Finding a wanted elastic constant C33 among crystals that contain potassium

Question: which of 10 crystals that contain potassium has an elastic constant C33 of 187.15 GPa, within 10.00 GPa? The elastic constant C33 is calculated with SevenNet-0 in SevenNet, one candidate at a time. Earlier calculations already provide the formation energies of the candidates, shown here:

| candidate | formation energy (eV/atom) |
|---|---|
| KCo2SbAs (I4mm) | -0.3030 |
| KYF4 (R-3m) | -3.6803 |
| KSrTi2O6 (P4/mmm) | -2.7431 |
| KNaNb2O6 (R3) | -2.4454 |
| KBa4Bi3O (I4/mcm) | -1.2806 |
| Rb3K3Cu2O2 (P-4m2) | -0.3820 |
| K2NbSbO6 (P4/mmm) | -2.0172 |
| CsKHfH6O6 (R3) | -1.7350 |
| KNa4CuSb2 (R-3m) | -0.3672 |
| K2NbBiO6 (P4/mmm) | -1.7800 |

Since a higher formation energy has mostly meant a lower elastic constant C33 for crystals that contain potassium in earlier results, the next candidate is picked by its formation energy.

First up is CsKHfH6O6, at 41.85 GPa. To go up, the next choice is KNaNb2O6, whose formation energy of -2.4454 eV/atom is lower. It gives 182.03 GPa. The result meets the target of 187.15 GPa, which ends the search with this crystal.